We look for the pressure that brings the mean nearest-neighbour distance of KBr (rock salt) to 3.185 Å, within 0.010 Å, calculating each setting with PET-OMAD-S in UPET 0.3.1. We can only run the calculations at 0, 1.5, 3 and 6 GPa.

Run one is at 0 GPa. It gives 3.274 Å.

The current value is too high. From physics, pressure usually brings the atoms closer together. That points us to 1.5 GPa, and the run gives 3.187 Å. This meets the target of 3.185 Å within the tolerance. The search is complete.